We look for the strain along [100] under uniaxial stress that gives HfTi3 (Imm2) a uniaxial stress of −1.28 GPa, within 0.30 GPa, using PBEsol calculations in the unnamed plane-wave code. The available runs cover -2.4, -1.2, +1.2 and +2.4 % and nothing in between.

We start at +2.4 % and obtain 2.10 GPa. The value so far is too high. Since more stretching needs more tensile stress, the next setting to try is +1.2 %, which gives 1.17 GPa. Treating the change between the last two runs as linear, we expect the target near −2.0 %. The run at −2.4 %, the nearest available, gives −3.27 GPa. The last two results, joined by a straight line, suggest about −0.8 %. At −1.2 %, the nearest setting on offer, the value is −1.48 GPa. With the target reached within the tolerance, no further runs are needed. In total the search took four runs.

The table below lists every run described above, in the order in which it was made.

| strain (%) | uniaxial stress (GPa) |
|---|---|
| 2.4 | 2.10 |
| 1.2 | 1.17 |
| −2.4 | −3.27 |
| −1.2 | −1.48 |